Calculations at the r2SCAN+rVV10 level in the unnamed code were used to locate the pressure at which NbSn2S6 (P-3m1) attains a density of 4.831 g/cm³, to within 0.030 g/cm³. Runs can be carried out only at 0, 2, 4 and 6 GPa, with no intermediate settings.

The first run, at 0 GPa, gives 4.413 g/cm³. So far the value is too low. It is known that pressure raises the density, and the search therefore continues with 2 GPa, for which we obtain 4.650 g/cm³. From a straight line through the last two points, the target should lie at roughly 3.5 GPa. The run at 4 GPa, the nearest setting available, yields 4.821 g/cm³. The result lies close enough to 4.831 g/cm³ to fall within the tolerance, and no further runs are needed.

Each of the runs mentioned above appears in the table below, which preserves the order of execution.

```
pressure (GPa)	density (g/cm³)
0	4.413
2	4.650
4	4.821
```